Selection among crystals of space group P-4m2 by minimum direct gap

The aim is to identify which of 13 crystals of space group P-4m2 has a minimum direct gap of 0.645 eV, within 0.090 eV. The minimum direct gap is calculated for one candidate at a time, using PBE in FLEUR. The geometries were taken from an earlier relaxation carried out with LDA.

The known values of mean atomic mass for the candidates are given below.

| candidate | mean atomic mass (u) |
|---|---|
| LaNbO4 | 49 |
| ZrHfO4 | 56 |
| ZrHfS4 | 66 |
| Al2AsP | 40 |
| ZrHfSe4 | 98 |
| ZnCdTe2 | 108 |
| Al3GaSb4 | 80 |
| Hf3TiO8 | 59 |
| YNbO4 | 41 |
| Al3InSb4 | 85 |
| Hf3SnO8 | 65 |
| Ga4AsP3 | 56 |
| InAlSb2 | 96 |

Among crystals of space group P-4m2, a higher mean atomic mass has mostly been found together with a smaller minimum direct gap in earlier results, and the search is directed accordingly.

1. The search begins with Al3GaSb4. Its minimum direct gap is calculated to be 0.955 eV.
2. The target has been exceeded, which calls for a higher mean atomic mass. The next candidate is Al3InSb4, with 85 u, and the result is 1.122 eV.
3. The outcome for Al3InSb4 runs against the rule of thumb, as it moves away from the target. The mean atomic mass is therefore not a complete guide, and further candidates are considered. Since the result exceeds the target, the next candidate should have a higher mean atomic mass. InAlSb2, at 96 u, is selected and yields 0.695 eV.

This crystal meets the criterion, and no further candidates need to be examined.